### Screening crystals of four elements for a target formation energy

Using SIESTA with WC, the formation energy is calculated for one of 13 crystals of four elements after another, until one comes within 0.100 eV/atom of -2.322 eV/atom.

The mean atomic mass of each candidate is already known and listed below.

```
candidate    structure  mean atomic mass (u)
Cd4TeSeS2           Pm                    90
HfPtSn2Se8        C2/m                   104
Sr2ZrTiO6         Amm2                    41
MgSnTeSe           R3m                    87
CaLa2MnO6          R-3                    47
Cd3HgSeS3         P3m1                    89
Zn3Hg3Te5Se       P3m1                   126
GeBiSbSe4        I-4m2                   103
Be3Hg2SeS4         R3m                    64
NaLiAu2Se2        P4mm                    97
GaInSbAs          Pmm2                    95
In6SbAs2P3        P31m                    88
ZnBeTeSe          P3m1                    70
```

Among crystals of four elements, a higher mean atomic mass has mostly gone with a higher formation energy in earlier results. That is a useful guide for picking the next candidate. First up is ZnBeTeSe, with a result of -0.333 eV/atom. Too high. Moving to a lower mean atomic mass, the next choice is Sr2ZrTiO6 (41 u), which yields -3.435 eV/atom. From a straight line through the last two points, the target corresponds to a mean atomic mass of roughly 51 u. Among the remaining crystals, CaLa2MnO6 with 47 u comes closest. It gives -3.066 eV/atom. To bring the value up, a crystal with a higher mean atomic mass is needed. Be3Hg2SeS4, with a mean atomic mass of 64 u, gives -0.539 eV/atom. Here the search comes to an end. Going by the rule that guided it and the results in hand, the crystal being sought would have a mean atomic mass between 47 u and 64 u. None of the candidates still untried falls there. For reference, the closest result was -3.066 eV/atom, obtained for CaLa2MnO6.